### Finding the share of Ge replaced by Sn that gives Si5Ge3 (Amm2) a chosen lattice parameter a

Let me now determine at which share of Ge replaced by Sn the lattice parameter a of Si5Ge3 (Amm2) equals 3.942 Å to within 0.009 Å. I calculate it with LDA, running CP2K 2026.2. Runs are possible at 0, 33.3, 66.7 and 100 %, and at no other settings.

The first run, at 66.7 %, gives 4.000 Å. The result lies above the target, and a second run is needed to find the direction. At 0 % it comes out at 3.863 Å.

Drawing a straight line through the last two results, I expect the target near 38 %. I take the closest available setting, 33.3 %, and get 3.936 Å. This is close enough to the target of 3.942 Å, and the search ends after three runs.